## Finding the shear strain between [0001] and [1-100] that gives GaAlP2 (R3m) its wanted minimum direct gap

At which shear strain between [0001] and [1-100] does the minimum direct gap of GaAlP2 (R3m) reach 1.40 eV, within 0.01 eV? Calculations with GLLB-SC in GPAW 26.7.0 answer this. Before these calculations, the crystal structures were relaxed with PBEsol. The available runs use 0, +1.2, +2.4 and +3.6 %, and nothing lies in between.

The search begins at 0 %, which gives 1.63 eV. The search starts at the end of the available range, but the value there is too high. As a result, every remaining candidate lies on one side, and +2.4 % comes next. It yields 1.49 eV.

A linear estimate from the last two runs puts the target near +3.9 %. We run the nearest available setting, +3.6 %, and obtain 1.40 eV. That is close enough to the target of 1.40 eV, and the search ends here.